Which of 12 films that contain aluminium has a surface energy of 1.57 J/m² within 0.02 J/m²? Surface energy is calculated one candidate at a time with EAM in LAMMPS 22 Jul 2025.

Earlier calculations give the mean nearest-neighbour distance of each candidate:

```json
[
  {"candidate": "Al4Ag3(100)", "crystal structure": "C2/m", "film": "17.2 Å", "mean nearest-neighbour distance (Å)": 2.8265},
  {"candidate": "Al5Ag(100)", "crystal structure": "C2/m", "film": "21.2 Å", "mean nearest-neighbour distance (Å)": 2.8370},
  {"candidate": "TaAl3(100)", "crystal structure": "I4/mmm", "film": "3.9 Å", "mean nearest-neighbour distance (Å)": 2.7832},
  {"candidate": "Al4Cu(110)", "crystal structure": "I4/mmm", "film": "6.0 Å", "mean nearest-neighbour distance (Å)": 2.6171},
  {"candidate": "AlNiCu2(11-20)", "crystal structure": "P3m1", "film": "8.0 Å", "mean nearest-neighbour distance (Å)": 2.5174},
  {"candidate": "AlNiCu(11-20)", "crystal structure": "P3m1", "film": "5.4 Å", "mean nearest-neighbour distance (Å)": 2.5025},
  {"candidate": "AlCu3(100)", "crystal structure": "Pmmn", "film": "8.3 Å", "mean nearest-neighbour distance (Å)": 2.4698},
  {"candidate": "Al2CuAg2(010)", "crystal structure": "Immm", "film": "7.8 Å", "mean nearest-neighbour distance (Å)": 2.7550},
  {"candidate": "AlCu8(100)", "crystal structure": "I4/mmm", "film": "7.6 Å", "mean nearest-neighbour distance (Å)": 2.5314},
  {"candidate": "ZrAlCu2(110)", "crystal structure": "Heusler", "film": "8.7 Å", "mean nearest-neighbour distance (Å)": 2.6702},
  {"candidate": "AlCo(110)", "crystal structure": "CsCl type", "film": "16.2 Å", "mean nearest-neighbour distance (Å)": 2.4078},
  {"candidate": "Al3Ni2(11-20)", "crystal structure": "P-3m1", "film": "8.0 Å", "mean nearest-neighbour distance (Å)": 2.4202}
]
```

For films that contain aluminium, earlier results link a larger mean nearest-neighbour distance mostly to a lower surface energy. The choice of candidates follows this.

First candidate: AlCu3(100), 1.24 J/m². Since the result falls short, the next pick has a smaller mean nearest-neighbour distance: AlCo(110) at 2.4078 Å, yielding 2.84 J/m². Linear estimate for mean nearest-neighbour distance: about 2.4570 Å. Next Al3Ni2(11-20), the nearest remaining at 2.4202 Å: 1.59 J/m². This crystal is the one looked for, and the search ends here.